We are looking among 16 crystals of space group Cmcm for one with a density of 6.7 g/cm³, give or take 0.5 g/cm³. Candidates are calculated one by one with PBEsol in the unnamed code. The table gives the mean atomic mass of each candidate, which is known in advance.

| candidate | mean atomic mass (u) |
|---|---|
| SrCuO2 | 46 |
| Pt3Ge2 | 146 |
| Au | 197 |
| YAlSi | 48 |
| ZrSi2 | 49 |
| HfGe2 | 108 |
| SiO2 | 20 |
| TiSi2 | 35 |
| Rb | 85 |
| Cs | 133 |
| VSi2 | 36 |
| ZrSi | 60 |
| ZrGe2 | 79 |
| HfSi2 | 78 |
| Tl | 204 |
| Ge | 73 |

Earlier work on crystals of space group Cmcm gives a useful rule of thumb: higher mean atomic mass, mostly higher density. That is what steers the next pick. We start with ZrGe2. Its density is 7.4 g/cm³. That is too high, so we move to a crystal with a lower mean atomic mass: Ge, at 73 u. It gives 6.6 g/cm³. That matches the target of 6.7 g/cm³, and the search ends with this crystal.